For Si13Ge (R3m), we seek the biaxial strain in the (0001) plane at which the minimum direct gap equals 0.859 eV within 0.040 eV, using PBE calculations in Quantum ESPRESSO. For reference, the available settings are -2, -1, 0, +1 and +2 %, and no others.

The search starts at 0 %, with a result of 1.338 eV. Since the result is too high and the direction is not yet known, the next run is at -1 %. It yields 1.485 eV.

The value moved away from the target. We therefore turn to +2 %, on the other side, which gives 0.871 eV. This lies within the tolerance, so the search ends after three runs.